Of 9 crystals of four elements, I want the one whose effective hole mass is 0.37 mₑ, within 0.04 mₑ. Calculations with PBEsol in CP2K 2026.2 are done for one candidate at a time. Earlier calculations already give the minimum direct gap for every candidate. These values are collected in the following table.

| candidate | structure | minimum direct gap (eV) |
|---|---|---|
| Si2GeSnO8 | Imm2 | 2.10 |
| La3GeN3O2 | Fmm2 | 2.09 |
| Zr2SiGeO8 | C2/m | 1.11 |
| Lu4ZrSe4O4 | C2/m | 0.63 |
| AlGaIn2N4 | Cm | 0.51 |
| Ga2B3PN4 | Imm2 | 0.90 |
| BaSrTi2O6 | R3m | 2.11 |
| HfSnPb2O6 | Amm2 | 2.23 |
| Y2GaInN4 | R3m | 1.12 |

For crystals of four elements, those whose minimum direct gap is larger have mostly had an effective hole mass that is larger as well, according to earlier results. That guides which candidate comes next.

Y2GaInN4 is calculated first and gives 0.61 mₑ.

The result is above the target. I turn to a crystal with a smaller minimum direct gap, Ga2B3PN4 (0.90 eV), which gives 0.38 mₑ.

So this is the crystal that fits the target of 0.37 mₑ. The search ends after two runs.